### Search over thickness of a film with (010) faces for the minimum direct gap of Ge2TeS (Cm)

Looking for the thickness of a film with (010) faces that gives Ge2TeS (Cm) a minimum direct gap of 1.011 eV (within 0.020 eV). Using PBE in Quantum ESPRESSO 7.5. We can compute at 4, 8.1, 12.1 and 16.1 Å and at no other settings.

Initial setting 4 Å. Got 1.273 eV. The value from the first run was too high. That run was already at an end of the available settings. So the search moves to the one side left. Next is 8.1 Å, with 1.107 eV.

Still short of target. Pushed on to 16.1 Å. Result is 0.900 eV. Results at 8.1 Å and 16.1 Å bracket the target. Tried 12.1 Å. Got 1.006 eV. The result is within the tolerance. The search is finished after four runs.